Screening of crystals of space group Cm for a target value of band gap

This search concerns 9 crystals of space group Cm, of which one with a band gap within 0.050 eV of 0.995 eV is to be found. Each candidate is evaluated separately in GPAW 26.7.0 with HSE06@PBE. These calculations start from structures relaxed with a different method, PBEsol. Known values of the mean atomic mass for all candidates are given in the following table.

| candidate | mean atomic mass (u) |
|---|---|
| Rb2Ge2I3Br3 | 93.7 |
| Ga3SbAsP | 72.8 |
| MgZnCd2S4 | 55.3 |
| Mg2Cd4Te5Se | 101.3 |
| InB5N6 | 21.1 |
| AlGa4InAs2P4 | 57.9 |
| Ge2SnTe3 | 107.8 |
| Ga4In2As3P3 | 68.9 |
| Al5In2Sb4AsP2 | 70.6 |

Among crystals of space group Cm, a higher mean atomic mass has mostly been found together with a smaller band gap in earlier results, and the search is guided accordingly.

The search begins with Ga4In2As3P3, giving 1.317 eV. Since the value was above the target, Ga3SbAsP was tried next, with a higher mean atomic mass of 72.8 u. The result was 1.117 eV. To bring the value down, the search moved to a higher mean atomic mass: Rb2Ge2I3Br3, with 93.7 u, gave 0.785 eV. The search was ended without a match. On the basis of the results so far and the rule that guided the search, the wanted crystal is expected to have a mean atomic mass between 72.8 u and 93.7 u, but none of the untried candidates falls in that range. The closest result was obtained for Ga3SbAsP, at 1.117 eV.